Which of 16 crystals that contain hafnium has a maximum zone-centre phonon frequency without LO shift of 325 cm⁻¹, within 20 cm⁻¹? The maximum zone-centre phonon frequency without LO shift is calculated with PET-OMAD-S in UPET 0.3.1, one candidate at a time.

Earlier calculations already give the mean nearest-neighbour distance of each candidate. The table below lists them.

```
candidate   structure  mean nearest-neighbour distance (Å)
SrHf5            P2/m                               3.0646
HfV3Si4          Pmm2                               2.5169
HfNi2Si2       I4/mmm                               2.3684
BaHfInSi2        Cmmm                               2.7471
HfV2Si6          C222                               2.5009
CaHfAu2Sn4     P4/mmm                               3.0602
HfSO            P2_13                               2.2269
HfO2           P2_1/c                               2.0639
HfSi2C3          Imm2                               1.8362
HfMoPC           P3m1                               2.3046
HfS2           P2_1/c                               2.5226
Zr2HfCN2         Imm2                               2.2725
HfTaVN3          P3m1                               2.1357
Hf2TiC2N        P-3m1                               2.2272
HfAlTlP2        P-4m2                               2.6132
HfV2SiC4         P3m1                               1.9445
```

In earlier results for crystals that contain hafnium, those with a larger mean nearest-neighbour distance mostly had a lower maximum zone-centre phonon frequency without LO shift. This rule shapes which candidate comes next.

1. The first calculation is for HfV2Si6. It yields 418 cm⁻¹.
2. This is above the target. A candidate with a larger mean nearest-neighbour distance should help, and HfAlTlP2 has one, at 2.6132 Å. Its result is 315 cm⁻¹.

This crystal matches 325 cm⁻¹ closely enough. The search is over.